### What pressure gives Mo (bcc) the wanted change in volume per atom

Target for Mo (bcc): a change in volume per atom of -1.5 %, within 0.2 %. I vary the pressure and calculate each setting with r2SCAN in the unnamed code. My calculations are restricted to 2.5, 5, 7.5 and 10 GPa, so the answer has to come from those runs.

Starting point: 2.5 GPa, giving -0.9 %. The first run already sat at an end of the available settings and gave a value that is too high. Only one direction is left to try. I took 5 GPa, which gives -1.8 %. No setting reaches -1.5 % within the tolerance. The neighbouring settings 2.5 GPa and 5 GPa give results on either side of it, but neither is close enough. The closest is 5 GPa, at -1.8 %. A straight line between the two results reaches -1.5 % at about 4.2 GPa.